# GaSb (zinc blende): pressure needed for a given lattice parameter a

Target: lattice parameter a of 6.074 Å for GaSb (zinc blende), within 0.004 Å. Setting to vary: pressure. Calculations with PBEsol in VASP 6.6.1. The available settings are 0, 0.5, 1 and 2 GPa. Nothing in between can be run.

First run at 0 GPa: 6.112 Å.

1 GPa is next, because pressure usually shortens the lattice parameters and the value so far is too high. It gives 6.073 Å.

Close enough to 6.074 Å. Search done after two runs.